### Finding the biaxial strain in the (0001) plane that gives SiGe3 (P3m1) the wanted density

We look for the biaxial strain in the (0001) plane at which SiGe3 (P3m1) has a density of 4.487 g/cm³, within 0.010 g/cm³, and run SevenNet-0 calculations in SevenNet to find it. The workflow accepts only -4.5, -3, -1.5 and 0 % as settings, so the answer has to come from this list.

Starting at −1.5 %, we obtain 4.569 g/cm³. With the value too high, we turn to 0 %, because stretching a crystal usually lowers its density. This run gives 4.491 g/cm³. That is within the tolerance, so no further runs are needed.